At which thickness of a film with (001) faces does the ionisation energy of AlAs (Pa-3) reach 5.593 eV, within 0.020 eV? I answer this with PBEsol calculations in VASP 6.6.1. Runs are possible at 3.5, 7, 10.4 and 13.9 Å, and at no settings outside this list.

The first run, at 13.9 Å, gives 5.293 eV. Run one was made at the extreme setting and fell short of the target. With the remaining settings all on one side, 7 Å came next. Its result was 5.603 eV. With that, the target is met and no further runs are needed.